Target: a band gap of 2.2 eV, within 0.1 eV. Candidates: 16 crystals of four elements. Method: HSE06@PBE in GPAW, one candidate per run. All geometries had been optimized with PBEsol before this work. The mean atomic mass is known for every candidate. It is listed below.

```
candidate,structure,mean atomic mass (u)
ZrWN2O2,Pc,55.85
HfSi2SnO8,Pm,40.11
MgZn2SnO4,Pm,42.22
Ba2LaAg5Te6,C2/m,122.75
AlGa2In2P5,Cm,55.09
Mg3ZnSO3,Amm2,27.29
Zn3CdTe2Se2,Pm,90.21
YAl2InO6,R32,35.37
LiInW2O8,C2/c,51.45
La2ZrPbO6,P2_1/c,67.22
Al2In2As3P,Fmm2,67.42
B4Sb2AsP,I-42m,49.08
Mg4Si3GeN8,P1,22.89
Ba3LiRuO6,R-3c,56.00
HfSi2GeO8,C2/m,36.27
CaMo2PbO8,I-4,47.26
```

In earlier results for crystals of four elements, a smaller band gap mostly comes with a higher mean atomic mass. Candidates are chosen with this in mind.

First, La2ZrPbO6: the band gap is 1.9 eV.

Since this is too low, a crystal with a lower mean atomic mass is taken next: Ba3LiRuO6, with a mean atomic mass of 56.00 u, which gives 2.3 eV.

The result is close enough to 2.2 eV, so this is the crystal looked for.